We want to find the pressure at which the lattice parameter c of MgCdS2 (P3m1) comes to 6.443 Å, to within 0.010 Å, and use LDA calculations in the unnamed plane-wave code for this purpose. The calculations can only be run at the following settings: 0, 2, 4 and 8 GPa.

At 0 GPa, the starting point, the result is 6.506 Å. As pressure usually shortens the lattice parameters, and the present value is too high, the search moves towards 4 GPa. With this setting we obtain 6.381 Å. A linear estimate based on the last two runs places the target at roughly 2.0 GPa. At 2 GPa, the closest setting we can use, the result is 6.440 Å. With this value inside the tolerance, the search is complete after three runs.